Tuning the lattice parameter c of CsCl (CsCl type) through the share of Cs replaced by Rb

Calculations with PET-OMAD-S in UPET 0.3.1 are used to find the share of Cs replaced by Rb at which CsCl (CsCl type) has a lattice parameter c of 6.8889 Å, to within 0.0200 Å. At settings other than 0, 33.3, 66.7 and 100 %, no runs could be done.

The search begins at 100 %, and the result there is 6.7329 Å.
With the first run at the limit of the range and its value too low, only the settings on the far side were left to try. 33.3 % came next and gave 6.9689 Å.
A linear estimate based on the last two runs points to about 56 %. We therefore run at 66.7 %, the closest available setting, and obtain 6.8846 Å.
The difference from the target is within the tolerance, and the search was complete after three runs.